### Finding the biaxial strain in the (001) plane at which TiGeO4 (F-43m) reaches a target volume per atom

For TiGeO4 (F-43m), the aim is to find the biaxial strain in the (001) plane at which the volume per atom comes to 22.33 Å³, within 0.03 Å³, using r2SCAN calculations in VASP. Only the settings -4.5, -3, -1.5 and 0 % were available for the runs.

A first run is made at 0 % and gives 22.94 Å³. It is known that stretching a crystal usually gives it more volume. With the present value too high, the next run therefore uses −3 %, which yields 22.58 Å³. According to a linear estimate from the last two runs, the target lies near −5.1 %. The closest available setting, −4.5 %, gives 22.35 Å³. With this value inside the tolerance, the search is complete after three runs.